Which of 10 films that contain gallium has a surface energy of 0.77 J/m², within 0.04 J/m²? Candidates are calculated one after another with PBEsol, run in VASP 6.6.1.

The candidates and their mean nearest-neighbour distance, taken from earlier calculations:

| candidate | crystal structure | film | mean nearest-neighbour distance (Å) |
|---|---|---|---|
| AlGaInN3(11-20) | P3m1 | 8.1 Å | 1.911 |
| Al2GaInN4(010) | Cm | 4.8 Å | 1.875 |
| ScAlGaN3(010) | Imm2 | 6.5 Å | 2.072 |
| GaAlSb2(11-20) | R3m | 8.7 Å | 2.648 |
| GaIn2As3(100) | I-4m2 | 8.4 Å | 2.539 |
| Sc2AlGa3N6(10-10) | P31m | 4.9 Å | 1.907 |
| Al4GaP5(100) | Imm2 | 3.9 Å | 2.290 |
| AlGa4P5(100) | I-4m2 | 5.8 Å | 2.337 |
| Ga4InP5(11-20) | R3m | 3.9 Å | 2.307 |
| Ga2In3P5(100) | C2 | 13.5 Å | 2.422 |

Among films that contain gallium, a larger mean nearest-neighbour distance has mostly gone with a lower surface energy in earlier results. The choice is guided by this.

The first candidate is Ga4InP5(11-20), with a surface energy of 0.63 J/m².

To bring the result up, Al4GaP5(100) is calculated next, with a smaller mean nearest-neighbour distance of 2.290 Å. It gives 0.79 J/m².

The crystal sought has been found.